Among 13 crystals of two elements, one with a volume per atom of 39.4 Å³ (tolerance 0.7 Å³) is sought. The volume per atom is calculated candidate by candidate using PBE in VASP. The candidates are listed below with their mean atomic mass, which is already known.

```
candidate,mean atomic mass (u)
BeS3 (Cu3Au type),26.3
Ti2C (P4/nmm),35.9
BiO4 (Im-3m),54.6
Cd2S (cubic Laves),85.6
Al2Rh (P6_3/mmc),52.3
Sn3Se2 (R-3c),102.8
Mn3Ag (Cu3Au type),68.2
Si2Sn5 (P-62m),92.8
Sc3As (Im-3m),52.4
Be3Te (P-6m2),38.7
SnSe2 (P4_2/mnm),92.2
Mg2Cl (Immm),28.0
PdC3 (Im-3m),35.6
```

For crystals of two elements, previous results suggest that the volume per atom is mostly larger when the mean atomic mass is higher, and the candidates are chosen with this in mind.

The first calculation, for Al2Rh, gives a volume per atom of 14.5 Å³. Too low, so Si2Sn5 is chosen next for its higher mean atomic mass of 92.8 u. Its result is 39.1 Å³. With this result the crystal sought has been found, and the search ends.